**Finding a target effective electron mass in crystals of space group P-43m**

This search covers 9 crystals of space group P-43m. The target is an effective electron mass of 0.318 mₑ, within 0.009 mₑ, and each candidate gets its own PBE run in VASP.

Earlier calculations give the minimum direct gap of each candidate. They are listed below.

\begin{tabular}{lr}
\hline
candidate & minimum direct gap (eV) \\
\hline
SiC7 & 2.896 \\
Na3CuBr4 & 1.731 \\
Y3ZnTlP4 & 1.833 \\
GeC7 & 2.507 \\
SrLi3AlTe4 & 1.428 \\
Na3LiCl4 & 4.980 \\
Si5Sn3 & 0.649 \\
SnC7 & 1.460 \\
SrLi3InTe4 & 0.957 \\
\hline
\end{tabular}

Earlier results show a trend for crystals of space group P-43m. A larger minimum direct gap usually comes with a larger effective electron mass. We choose candidates with this in mind.

The search begins with GeC7. The result is 0.433 mₑ. The value is above the target. We move to a smaller minimum direct gap and try SnC7 (1.460 eV), which gives 0.483 mₑ. For SnC7, the value moved away from the target. The minimum direct gap does not explain everything, so we keep searching. Since the result is too high, the next candidate has a smaller minimum direct gap: SrLi3InTe4, at 0.957 eV, giving 0.279 mₑ. The linear estimate is a minimum direct gap of about 1.053 eV. The closest remaining candidate is SrLi3AlTe4, at 1.428 eV, which gives 0.316 mₑ. SrLi3AlTe4 meets the target with 0.316 mₑ. The search took four runs.